Tuning the density of Cd6SeS5 (P3m1) by biaxial strain in the (10-10) plane

I wanted to find the biaxial strain in the (10-10) plane at which Cd6SeS5 (P3m1) had a density of 4.76 g/cm³, to within 0.01 g/cm³, and ran optB88-vdW calculations in CP2K 2026.2 to find it. Only the settings -0.8, 0, +0.8 and +1.6 % were available for runs, so I could not check anything in between.

The first run, at 0 %, gave 4.73 g/cm³.

The result so far was too low, and stretching a crystal usually lowers its density. That pointed to -0.8 % as the next setting, which gave 4.76 g/cm³.

That matched the target of 4.76 g/cm³ within the tolerance, so I stopped.